This search covers 10 sheets that contain sulfur and targets an ionisation energy of 7.7 eV within 0.1 eV. The ionisation energy is calculated for each candidate in turn, with PBE0@PBE in GPAW. The crystal structures were relaxed beforehand with PBE+D3(BJ).

Earlier calculations provide the following band gaps for the candidates.

<table>
<tr><th>candidate</th><th>form</th><th>band gap (eV)</th></tr>
<tr><td>Bi4Te2Se3S</td><td>single layer</td><td>1.860</td></tr>
<tr><td>ZrHf3S8</td><td>2 layers</td><td>2.687</td></tr>
<tr><td>ZrS2</td><td>single layer</td><td>2.752</td></tr>
<tr><td>TaIrS4</td><td>single layer</td><td>1.972</td></tr>
<tr><td>HfS3</td><td>2 layers</td><td>2.698</td></tr>
<tr><td>SnS2</td><td>single layer</td><td>3.089</td></tr>
<tr><td>PtSnSe2S2</td><td>2 layers</td><td>2.194</td></tr>
<tr><td>ZrHfSeS3</td><td>single layer</td><td>2.394</td></tr>
<tr><td>MoTeS</td><td>2 layers</td><td>2.070</td></tr>
<tr><td>ZrHf3Se4S4</td><td>single layer</td><td>2.211</td></tr>
</table>

In earlier results for sheets that contain sulfur, candidates with a larger band gap were mostly those with a higher ionisation energy. This informs which one we try next. Our first calculation, for HfS3, yields 6.8 eV. The result is below the target. Next is SnS2, with a larger band gap of 3.089 eV, giving 7.7 eV. That matches the target of 7.7 eV, so this is the crystal sought.